## Mean nearest-neighbour distance of TiSnSe4 (P3m1) as a function of biaxial strain in the (0001) plane

We search for the biaxial strain in the (0001) plane that brings the mean nearest-neighbour distance of TiSnSe4 (P3m1) to 2.6522 Å within 0.0010 Å, using PBE+D3(BJ) in VASP. The setup permits calculations at -1, 0, +1 and +2 % and at no other settings.

A first calculation at 0 % returns 2.6360 Å. The current result is too low, and stretching a crystal usually moves its atoms apart. The search therefore tries +1 % next and obtains 2.6433 Å. A linear estimate from the last two results points to roughly +2.2 %, so the next run goes to +2 %, the closest available setting, and returns 2.6524 Å. That meets the target of 2.6522 Å within the tolerance, and the search stops.